The target is a band gap of 2.976 eV for Mg3ZnO4 (Cmmm), to within 0.020 eV. Runs with PBEsol in FLEUR MaX-R8.1 at different values of the biaxial strain in the (001) plane are used to locate it. The available settings for this search are -1.2, 0, +1.2 and +2.4 %, so the answer has to be taken from these alone.

A first calculation at 0 % gives a value of 3.341 eV. This is too high, and a single run does not show which way to go. A second run at +2.4 % gives 2.982 eV. Since this matches the target of 2.976 eV within the tolerance, no further runs are needed.